It is to be determined at which biaxial strain in the (110) plane the density of Ba2ZrRuO6 (P4/mmm) reaches 6.595 g/cm³, within 0.010 g/cm³. This is answered by calculations with r2SCAN in the unnamed plane-wave code. Only the settings -1.5, -0.75, 0, +0.75 and +1.5 % are available for runs.

Starting at 0 %, the first result is 6.719 g/cm³. Because stretching a crystal usually lowers its density and the current value is too high, +0.75 % is chosen for the next run. It yields 6.656 g/cm³.

The last two runs are joined by a straight line, which meets the target at roughly +1.48 %. A run at +1.5 %, the nearest available setting, yields 6.593 g/cm³. This result is accepted as within the tolerance, and the search is concluded.